## Search over biaxial strain in the (100) plane for a target mean nearest-neighbour distance in Zr2Sn2Se7S (Cm)

The target is a mean nearest-neighbour distance of 2.6383 Å for Zr2Sn2Se7S (Cm), within 0.0010 Å. To find the biaxial strain in the (100) plane that gives it, runs with PBE+D3(BJ) in GPAW 26.7.0 were made. At present, runs can be set up at -4.5, -3, -1.5 and 0 % only.

The first run, at 0 %, gives 2.6633 Å. So far the value is too high. Since stretching a crystal usually moves its atoms apart, the next setting lies on the side that corrects this, and −3 % gives 2.6457 Å. The last two runs, joined by a straight line, point to about −4.3 %. Taking the nearest setting, −4.5 %, gives 2.6377 Å. This lies within the tolerance, and the search ends here.